Calculations with r2SCAN in VASP 6.6.1 determine the biaxial strain in the (001) plane that brings the volume per atom of BaHf2SnO6 (Pmm2) to 14.62 Å³ within 0.02 Å³. Of all settings, only -0.8, 0, +0.8 and +1.6 % can be used for runs.

Run 1 at 0 %: 14.30 Å³. Current value: too low. Because stretching a crystal usually gives it more volume, the search moves to +0.8 % and obtains 14.45 Å³. The last two runs, joined by a straight line, put the target near +1.71 %. At +1.6 %, the closest setting available: 14.61 Å³. The search is complete after three runs, as this result lies within tolerance.